Problem: which of 11 crystals of four elements has a formation energy of -0.679 eV/atom, within 0.100 eV/atom? The formation energy is calculated with PBEsol in VASP 6.6.1, one candidate at a time.

For each candidate, the volume per atom is already available from previous calculations:

| candidate | volume per atom (Å³) |
|---|---|
| HfSi2SnO8 (Pm) | 10.0 |
| AlBAsN (Pmm2) | 12.1 |
| MnCrInCu (P4mm) | 15.0 |
| Na4SrSeC (P-6m2) | 24.3 |
| HfTi2MoC4 (C2/m) | 10.5 |
| Zr3Hf2CN4 (R-3m) | 11.8 |
| CeZn2In3Rh (P-4m2) | 20.9 |
| RbLiTa2O6 (R32) | 12.4 |
| GeSn3Te2Se2 (Cm) | 27.9 |
| KYHf2S6 (Amm2) | 24.1 |
| Zn4CdSeS4 (Cm) | 20.9 |

Within crystals of four elements, earlier results show that candidates with a larger volume per atom mostly have a higher formation energy. The next candidate is chosen accordingly. For HfSi2SnO8, the first candidate, the calculated formation energy is -2.617 eV/atom. Too low, so a larger volume per atom is chosen: CeZn2In3Rh, at 20.9 Å³. Result: -0.336 eV/atom. The value is above the target. The next candidate, MnCrInCu, has a smaller volume per atom of 15.0 Å³ and yields 0.395 eV/atom. Contrary to the rule of thumb, MnCrInCu lies further from the target. Hence the volume per atom does not decide alone, and the search goes on. To lower the result, HfTi2MoC4 is taken next, with a smaller volume per atom of 10.5 Å³. It gives -0.731 eV/atom. The tolerance is met, and the search ends with this crystal.